Searching crystals that contain silicon for a target effective hole mass

In this example we had 9 crystals that contain silicon and wanted to find one with an effective hole mass of 1.193 mₑ, within 0.050 mₑ. We calculated the effective hole mass with GLLB-SC in GPAW, one candidate at a time. The structures used here came from an earlier relaxation with PBE.

The band gap of each candidate was already known from earlier calculations. We listed these values in the table below.

```
candidate	band gap (eV)
Si7GeSn2 (Cm)	0.617
Si5Ge3 (P-43m)	0.888
Si21Ge2Sn (Cmm2)	0.554
ZrSi7C8 (P3m1)	1.480
Si4GeC5 (Cm)	2.556
Mg3ZnSi4N8 (P1)	5.725
Si3GeC2 (C222_1)	0.884
Si2Se3S (C2)	4.251
ZrSi5N8 (Pm)	4.608
```

We used a trend seen in earlier results for crystals that contain silicon: those with a larger band gap mostly had a larger effective hole mass. This guided which candidate we picked.

As the first candidate we took Si7GeSn2. The result was 0.176 mₑ.

This was too low, so next we chose a crystal with a larger band gap: Si2Se3S, whose band gap is 4.251 eV. It gave 1.179 mₑ.

The value lay within the tolerance, so this crystal was the one, and the search was complete after two runs.